**Selecting from aluminium-doped crystals that contain oxygen by change in volume per atom**

Among 10 aluminium-doped crystals that contain oxygen, the aim is a change in volume per atom of -2.1 % within 0.1 %. Candidates are calculated one after another with r2SCAN in the unnamed plane-wave code.

Listed below is the distance to the site's neighbours for each candidate, as found in earlier calculations.

```
candidate  crystal structure                      defect  mean distance to neighbours (Å)
SiO2                  P3_221  Al-doped, cell of 54 atoms                            1.730
ZrTiPb2O6               P4mm  Al-doped, cell of 30 atoms                            1.809
ZrHfTi2O8                 Cm  Al-doped, cell of 36 atoms                            1.916
Ba2IrO4               I4/mmm  Al-doped, cell of 35 atoms                            1.972
TiNiO3                   R-3  Al-doped, cell of 40 atoms                            1.941
Sr2RuSnO6               I4/m  Al-doped, cell of 40 atoms                            1.960
ZnCdO2                 P-4m2  Al-doped, cell of 32 atoms                            1.792
ZnSnO3                   R3c  Al-doped, cell of 40 atoms                            1.957
MgZn4CdO6                 Cm  Al-doped, cell of 24 atoms                            1.810
Pt2Bi2O7               Fd-3m  Al-doped, cell of 44 atoms                            1.957
```

Among aluminium-doped crystals that contain oxygen, a larger distance to the site's neighbours has mostly gone with a smaller change in volume per atom in earlier results, and the search uses this as a guide.

A first calculation, for Al-doped Sr2RuSnO6, yields a change in volume per atom of -2.9 %.

This is too low, so a crystal with a smaller distance to the site's neighbours comes next: Al-doped ZrHfTi2O8, whose distance to the site's neighbours is 1.916 Å. It gives -0.9 %.

According to a straight line through the last two results, the target corresponds to a distance to the site's neighbours near 1.942 Å. Al-doped TiNiO3, whose distance to the site's neighbours of 1.941 Å is closest among those left, yields -0.8 %.

Contrary to the rule of thumb, the result for Al-doped TiNiO3 is further from the target. The distance to the site's neighbours alone does not settle the matter, and the search proceeds. The next candidate, Al-doped ZnSnO3, has a larger distance to the site's neighbours (1.957 Å), as the last result was too high. It gives -2.1 %.

The target of -2.1 % is met within the tolerance by this crystal, and no further candidates are needed.